Finding the right thickness of a film with (11-20) faces for the density of states near the Fermi level of TaN (WC type)

Our aim was to tune the thickness of a film with (11-20) faces until the density of states near the Fermi level of TaN (WC type) came within 0.006 states/eV per atom of 0.531 states/eV per atom. All runs were done in SIESTA with PBEsol. The runs were limited to 5.9, 7.3, 8.8 and 10.2 Å, so no other settings were available to us.

The first run, at 10.2 Å, gives 0.426 states/eV per atom. The value from the first run, at the extreme setting, was too low. With only one direction left to go, we moved on to 8.8 Å. This run gave 0.512 states/eV per atom.

The direction was right but the step too short. At 5.9 Å, further along, the result is 0.579 states/eV per atom. The target falls between what we got at 5.9 Å and at 8.8 Å. We therefore ran 7.3 Å, between the two, and got 0.528 states/eV per atom. This is close enough to 0.531 states/eV per atom, and we are done after four runs.